Selection by shear modulus among crystals of space group Pm-3m that contain oxygen

PBEsol calculations in GPAW 26.7.0 are used to identify, among 13 crystals of space group Pm-3m that contain oxygen, a crystal whose shear modulus equals 40.1 GPa within 2.0 GPa. One candidate is calculated at a time. Values of the formation energy from earlier calculations are given below for all candidates.

| candidate | formation energy (eV/atom) |
|---|---|
| Ca3GeO | -1.6113 |
| Ca3CdO4 | -2.5463 |
| Ca3PbO | -1.6309 |
| Ca4SeO3 | -2.3950 |
| Mg3ZnO4 | -2.4224 |
| Ca4Se3O | -2.0270 |
| Sr3SnO | -1.5699 |
| Ca3SnO | -1.6897 |
| Ca3ZnO4 | -2.5412 |
| Sr3ZnO4 | -2.2555 |
| Sr3PbO | -1.5203 |
| Ba3PbO | -1.4244 |
| Ba4Se3O | -1.9730 |

For crystals of space group Pm-3m that contain oxygen, it is known from earlier results that the shear modulus is mostly lower where the formation energy is higher. This relation is applied when candidates are chosen.

1. A value of 27.1 GPa is obtained for Ba3PbO, the first candidate.
2. As the result is too low, Ca3SnO is calculated next, its formation energy of -1.6897 eV/atom being lower. It yields 49.6 GPa.
3. Linear estimation based on the last two results indicates a formation energy of roughly -1.5777 eV/atom. The candidate nearest to this, Sr3SnO at -1.5699 eV/atom, results in 39.2 GPa.

This result is within the tolerance, so this crystal was identified as the one sought.